At which biaxial strain in the (10-10) plane does the volume per atom of CdTe (P3_121) reach 32.411 Å³, within 0.090 Å³? This is answered by calculations with PBE in GPAW. Within this protocol, a run can be made at each of -3, -1.5, 0, +1.5 and +3 %, and at no setting outside this list.

We begin at 0 %, which yields 31.933 Å³. The present result is too low, and stretching a crystal usually gives it more volume. This points to +3 % as the next setting. There the value comes out at 32.893 Å³. Assuming a straight-line dependence through the last two runs, the target would be met at about +1.5 %. At +1.5 %, the nearest available setting, the result is 32.413 Å³. The deviation from the target is now within the tolerance. The search therefore ends after three runs.